For Si3Sn (Fmm2), we search for the share of Si replaced by Ge that brings the lattice parameter c to 10.390 Å, allowing a deviation of 0.010 Å. All runs use PBEsol in the unnamed code. Only the following settings are available for runs: 0, 33.3, 66.7 and 100 %.

The first run, at 33.3 %, gives 10.335 Å. We are below the target and do not yet know in which direction the value rises, so a second run is made at 66.7 %. It yields 10.392 Å. We have reached the target of 10.390 Å within the tolerance, which ends the search.